The question is at which biaxial strain in the (0001) plane the volume per atom of CaAl2Si2 (P-3m1) comes to 21.663 Å³ to within 0.030 Å³. It is answered by calculations with SevenNet-0 in SevenNet. Calculations can be carried out at the following settings only: 0, +1, +2 and +3 %.

Starting at +1 %, the calculation yields 21.503 Å³.

At this stage the result is too low, and stretching a crystal usually gives it more volume. Setting +2 % is therefore run next. It gives 21.676 Å³.

That lies within the tolerance, and no further runs are needed.

By interpolation between the runs, the setting for exactly 21.663 Å³ is about +1.92 %.